AlPt (CsCl type): finding the thickness of a film with (110) faces that gives the wanted density of states near the Fermi level

This page records a search for the thickness of a film with (110) faces that brings the density of states near the Fermi level of AlPt (CsCl type) to 0.37 states/eV per atom (tolerance 0.01 states/eV per atom), using PBEsol in GPAW. The only settings available for runs are 4.3, 6.5, 8.6 and 10.8 Å.

At 6.5 Å the result is 0.42 states/eV per atom. Since the result is too high and I could not yet tell which way to move, I tried 8.6 Å: 0.40 states/eV per atom. Right direction, not far enough yet. Next is 10.8 Å, giving 0.36 states/eV per atom. That is close enough to 0.37 states/eV per atom, so I ended the search here.